### Crystals of four elements: crystal with a given minimum direct gap

We seek, among 11 crystals of four elements, one whose minimum direct gap is 2.5 eV within 0.1 eV, calculating the minimum direct gap of one candidate at a time with PBE0 in VASP. Before these calculations, the structures had been relaxed with PBE+D3(BJ). Already available for all candidates is the mean atomic mass:

| candidate | structure | mean atomic mass (u) |
|---|---|---|
| Al8Te2Se3S3 | P3m1 | 50.26 |
| GaBPN | P-6m2 | 31.38 |
| In8Te2Se3S3 | P3m1 | 94.18 |
| In4Te2SeS | P3m1 | 103.19 |
| AlAuTeSe | Pmm2 | 107.63 |
| AlBAsN | P-6m2 | 31.68 |
| Mg2ZrGeO6 | Pmm2 | 30.85 |
| InBiTeSe2 | R3m | 121.87 |
| ZrHfI4Cl4 | P2 | 91.91 |
| WMoSe2S2 | Pm | 83.64 |
| Ga8Te2Se3S3 | P3m1 | 71.63 |

The choice is guided by earlier results for crystals of four elements, in which those with a higher mean atomic mass mostly have a smaller minimum direct gap. The first candidate is Mg2ZrGeO6. Its minimum direct gap: 5.1 eV. The result exceeds the target. Next: In8Te2Se3S3, whose mean atomic mass is higher (94.18 u). Result: 1.5 eV. A straight line through the last two results puts the target at a mean atomic mass of about 76.59 u. Nearest among those left: Ga8Te2Se3S3 (71.63 u), which gives 1.7 eV. Too low. Next candidate, lower in mean atomic mass: Al8Te2Se3S3 (50.26 u), with 2.7 eV. No crystal found. The mean atomic mass sought lies between 50.26 u and 71.63 u, as follows from the results so far and the rule guiding the search. None of the remaining untried candidates has a mean atomic mass there. Closest value: 2.7 eV, for Al8Te2Se3S3.